A search of crystals that contain cadmium for a chosen effective electron mass

The aim is to identify, among 11 crystals that contain cadmium, a crystal with an effective electron mass of 0.043 mₑ within 0.010 mₑ, calculating the effective electron mass of one candidate after another with PBEsol in VASP.

The table below lists the band gap for each candidate, taken from earlier calculations.

```
candidate	band gap (eV)
Mg2ZnCdS4 (P3m1)	1.9
MgZnCd3Te5 (R3m)	0.8
CdPbS2O6 (Pm)	2.5
Mg2CdHg3O6 (C2/m)	1.4
Cd10Te8SeS (Pm)	0.3
Zn5CdTeSeS4 (Cm)	0.9
Be3Cd4Te6Se (Cm)	1.2
Mg3Zn4CdO8 (R-3m)	0.9
CdSe4S (Pmn2_1)	0.7
MgCd3S4 (R3m)	1.3
Cd2Si2SbAs3 (C2)	0.3
```

For crystals that contain cadmium, earlier calculations indicate that where the band gap is larger, the effective electron mass is mostly larger as well. This trend steers the search.

The calculation for Mg3Zn4CdO8, the first candidate, yields an effective electron mass of 0.224 mₑ. That is too high, so a crystal with a smaller band gap is chosen next: CdSe4S, whose band gap is 0.7 eV. It gives 0.415 mₑ. For CdSe4S the result departed from the target against expectation, showing that the band gap is only part of the picture. The search carries on from here. As the result is too high, the search moves to a smaller band gap and takes Cd10Te8SeS (0.3 eV), which comes out at 0.052 mₑ. This meets the target of 0.043 mₑ within the tolerance, so this crystal is the match, after three runs.